### Pressure required for a given volume per atom of SnH9C3I (P2_1/m)

The target is a volume per atom of 13.2 Å³ for SnH9C3I (P2_1/m), to within 0.1 Å³. The setting varied is pressure, and each run uses rVV10 in the unnamed code. Of all possible settings, only 0, 1.5, 3 and 4.5 GPa are covered by calculations.

A first calculation at 4.5 GPa returns 10.3 Å³. So far the result is too low, and pressure lowers the volume per atom. The search therefore moves to 3 GPa, which gives 10.8 Å³.

Moving further in the same direction, to 1.5 GPa, gives 11.6 Å³. The direction was right but the step too small. At 0 GPa, further on, the result is 13.2 Å³. That result meets the target of 13.2 Å³ within the tolerance, so no further runs are needed.